### Finding the pressure that gives ZnSe (zinc blende) a target band gap

Goal: the pressure at which ZnSe (zinc blende) has a band gap of 1.26 eV, within 0.01 eV. Calculations with PBEsol in Elk. The settings are limited to 0, 0.5, 1 and 1.5 GPa.

At 0 GPa the result is 1.23 eV. Too low at the first run, which used the outermost setting. The next run therefore uses 1 GPa and gives 1.29 eV. By a linear estimate the target lies at about 0.50 GPa. Next run at 0.5 GPa, the nearest setting: 1.26 eV. This lies within tolerance. No further runs are needed.